# Finding the pressure that gives MgO (rock salt) the wanted Young's modulus

We want to find the pressure at which MgO (rock salt) has a Young's modulus of 347 GPa, give or take 3 GPa. To find it, we run PBEsol in Quantum ESPRESSO. We can only run the calculation at a fixed set of settings, namely 0, 3, 6 and 9 GPa.

So first we try 3 GPa. That gives 314 GPa. That's under the target, and a single run doesn't show the direction. So we try 9 GPa, and that gives 348 GPa. This is close enough to the target of 347 GPa, and we can stop.